### A wanted density for CdTe (rock salt), reached by changing the biaxial strain in the (001) plane

Search over biaxial strain in the (001) plane for CdTe (rock salt). Target density: 7.212 g/cm³ within 0.020 g/cm³. Each run is an r2SCAN calculation in VASP. The available settings are -4.5, -3, -1.5 and 0 %. No others can be run.

First setting -3 %. The value comes out as 7.321 g/cm³.

The result is too high. From physics, stretching a crystal usually lowers its density. That points to 0 % as the next setting. 0 % gives 7.077 g/cm³.

Drawing a straight line through the two latest runs points to about -1.7 %. So the next run is at -1.5 %, which gives 7.203 g/cm³.

This lies within the tolerance. The search ends.